The aim of this series is to determine at which biaxial strain in the (100) plane the density of ZrTiPb2O6 (I4mm) reaches 7.89 g/cm³, within 0.02 g/cm³. Calculations with PBEsol in VASP 6.6.1 are used to answer this. The available settings are limited to -2, -1, 0, +1 and +2 %, and calculations at intermediate values are not possible.

The initial run was made at 0 % and produced 8.09 g/cm³.
The value obtained so far is too high. Since stretching a crystal usually lowers its density, the next run was made at +1 %, which gives 7.99 g/cm³.
A straight line through the last two runs reaches the target at about +2.0 %. The nearest available setting is +2 %, which gave 7.88 g/cm³.
This lies within the tolerance of the target, and the search is concluded after three runs.

A summary of every run described above follows, listed in the order in which the runs were completed.

```
strain (%)  density (g/cm³)
0                      8.09
1                      7.99
2                      7.88
```